# Picking out one of the crystals of two elements with a given refractive index

Among 10 crystals of two elements, which one has a refractive index of 3.2, within 0.1? We calculate the refractive index one candidate at a time with r2SCAN in the unnamed plane-wave code.

Earlier calculations provide the band gap for all of the candidates, collected in this table:

\begin{tabular}{lr}
\hline
candidate & band gap (eV) \\
\hline
CdF2 (fluorite) & 3.793 \\
Ta2O5 (C2/c) & 3.666 \\
In2Se3 (Cc) & 1.489 \\
GeF3 (Fm-3m) & 4.279 \\
SiS2 (C222\_1) & 3.049 \\
Ga2S3 (Cc) & 2.326 \\
TiO2 (P4\_2/nmc) & 2.937 \\
InSe (Pnnm) & 1.259 \\
CaF2 (fluorite) & 8.032 \\
BiO2 (C2/c) & 1.644 \\
\hline
\end{tabular}

Earlier results for crystals of two elements show that a larger band gap mostly goes with a lower refractive index, and we use that to pick the next candidate.

The first calculation is for CdF2, and the result is 1.6.

The value is too low. The next choice is therefore InSe, which has a smaller band gap of 1.259 eV, and its result is 3.1.

So this is the crystal we were looking for.